The strain along [0001] under uniaxial stress required for a prescribed transverse strain in BaTiO3 (R3m)

I ask at which strain along [0001] under uniaxial stress the transverse strain of BaTiO3 (R3m) reaches 0.454 %, within 0.040 %, and answer this with PBEsol calculations in VASP. Calculations were feasible at -3, -1.5, +1.5 and +3 % and at no other setting.

The initial run at +3 % gives a value of -0.321 %. At this point my result was too low. It is known that a crystal that is stretched in one direction usually shrinks across it, so the next setting I chose was -1.5 %, and it yielded 0.208 %. From a linear estimate based on the last two runs, I expect the target near -3.6 %. I run the closest available setting, -3 %, and obtain 0.456 %. This is close enough to 0.454 % to meet the tolerance, and I stopped there.

All calculations described above appear in the following table, in the order they were made.

```
strain (%)  transverse strain (%)
3                          -0.321
-1.5                        0.208
-3                          0.456
```